# What biaxial strain in the (001) plane brings Al2GaN3 (Cmc2_1) to the wanted density

The task is to find the biaxial strain in the (001) plane at which Al2GaN3 (Cmc2_1) has a density of 4.211 g/cm³, to within 0.008 g/cm³. The density is calculated with MACE-MPA-0 in MACE. We are restricted to runs at -2.4, -1.6, -0.8 and 0 %.

We start at 0 %. The result is 4.163 g/cm³. The value so far is too low. Since stretching a crystal usually lowers its density, the next setting to try is -1.6 %, which gives 4.270 g/cm³.

A straight line through the last two runs reaches the target at about -0.72 %. The nearest available setting is -0.8 %, which gives 4.216 g/cm³. This is within the tolerance of the target, so the search ends here.